Our goal is a mean nearest-neighbour distance of 2.7000 Å, within 0.0200 Å, among 9 crystals of two elements. We run SevenNet-l3i5 in SevenNet 0.13.0 on one candidate at a time. The table below lists the mean atomic mass of each candidate, which is already known.

\begin{tabular}{lrr}
\hline
candidate & structure & mean atomic mass (u) \\
\hline
InPd & CsCl type & 110.62 \\
Cu2Te & Cmcm & 84.90 \\
TaMo3 & Cmmm & 117.20 \\
LaS & rock salt & 85.48 \\
Be2C & antifluorite & 10.01 \\
ZnAg3 & Cu3Au type & 97.25 \\
GdNi5 & P6/mmm & 75.12 \\
CuPt & WC type & 129.31 \\
HfSi & Pnma & 103.29 \\
\hline
\end{tabular}

Among crystals of two elements, a higher mean atomic mass mostly goes with a larger mean nearest-neighbour distance, according to earlier results. That helps us decide which candidate to try.

Our first candidate, Cu2Te, gives a mean nearest-neighbour distance of 2.5149 Å. To bring the result up, we choose HfSi, whose mean atomic mass of 103.29 u is higher. Its result is 2.5873 Å. Since the result is too low, the next candidate should have a higher mean atomic mass. We take TaMo3 (117.20 u) and get 2.7088 Å. With this result, the crystal we were after has been found.